This search concerns NaInS2 (R-3m): which share of In replaced by Y gives a volume per atom of 21.201 Å³, within 0.070 Å³? Each run is a PBEsol calculation in VASP. Only the settings 0, 33.3, 66.7 and 100 % are available, so the search is limited to these values.

Run one is at 0 %. It gives 20.727 Å³. The value from the first run, made at the extreme setting, is too low. With only one direction left, we take 66.7 % next. The result is 21.688 Å³. A straight line through the last two runs reaches the target at about 33 %. The nearest available setting is 33.3 %, which gives 21.242 Å³. The value lies within the tolerance of the target, so no further runs are needed.